For HfTiCN (P4/mmm), which biaxial strain in the (001) plane gives a maximum zone-centre phonon frequency without LO shift of 638.1 cm⁻¹? A result within 1.0 cm⁻¹ counts. We find out with PBE in VASP 6.6.1. Pick from 0, +0.75, +1.5 and +2.25 %. Those are the only settings we can run.

The first try is at 0 %, and it gives 623.3 cm⁻¹. The first run sat at one end of the settings, and the value was too low. There is nowhere to go but the other way. So the next run uses +1.5 %, which gives 637.8 cm⁻¹. That falls within the tolerance. We are done after two runs.